Calculations with SevenNet-l3i5 in SevenNet are used to find the share of Mg replaced by Cd at which MgZnO2 (P3m1) attains a mean nearest-neighbour distance of 2.017 Å, to within 0.003 Å. Runs can be carried out at 0, 33.3, 66.7 and 100 %, and at no other setting.

Starting at 0 %, the calculation returns 1.999 Å. The value from the first run, made at the end of the available range, is too low. The search accordingly moves to the settings that remain on one side, beginning with 33.3 %, which gives 2.011 Å. The last step did not go far enough, so 100 % follows, with a result of 2.052 Å. As 33.3 % and 100 % give results on either side of the target, the next setting is 66.7 %. It yields 2.028 Å. No available setting meets the target within the tolerance. The target of 2.017 Å lies between the results for the neighbouring settings 33.3 % and 66.7 %, but neither result is close enough. The nearest is 33.3 %, with 2.011 Å, and a linear interpolation between the two reaches the target at about 45 %.